Our target is a c-axis lattice thermal conductivity at 300 K of 23.6 W/(m K) for ZnS (wurtzite), with a tolerance of 0.6 W/(m K). The quantity to vary is the biaxial strain in the (0001) plane. Calculations are done with PET-OMat-S in UPET. Runs are possible only at the settings 0, +1, +2 and +3 %.

Step 1: run at 0 %. The value is 32.8 W/(m K). The first setting lies at the end of the range. Its value is too high. So the search continues on the one side that is left, with +1 %. This gives 28.8 W/(m K). From the last two points, a straight line predicts the target at roughly +2.3 %. We choose +2 %, which is closest. The result is 23.9 W/(m K). The result agrees with the target 23.6 W/(m K) within the tolerance. We stop after three runs.

Here are all the runs in a single table. The rows follow the sequence of the work.

| strain (%) | c-axis lattice thermal conductivity at 300 K (W/(m K)) |
|---|---|
| 0 | 32.8 |
| 1 | 28.8 |
| 2 | 23.9 |